Finding the strain along [100] under uniaxial stress that gives ReMoSe4 (Cm) a chosen volume per atom

My aim was to find the strain along [100] under uniaxial stress for which the volume per atom of ReMoSe4 (Cm) comes to 20.56 Å³ with an accuracy of 0.04 Å³. I did this with rev-vdW-DF2 in CP2K. Runs were possible only at -3.6, -2.4, -1.2 and 0 %, so I had to choose from these values.

The first calculation was at 0 %, and the result was 20.83 Å³. Because stretching a crystal usually gives it more volume, and my value was too high, I tried -1.2 % next and obtained 20.64 Å³.

To go further in the same direction, I ran -3.6 % next and obtained 20.29 Å³. Since the results at -3.6 % and -1.2 % were on either side of the target, my next run was at -2.4 %, in between. The result was 20.46 Å³. My search ended without a suitable setting. The target of 20.56 Å³ falls between the results of -2.4 % and -1.2 %, and since these are neighbours, there is nothing in between to try. The closest result is 20.64 Å³, for -1.2 %. Interpolating linearly, I would expect the target at about -1.7 %.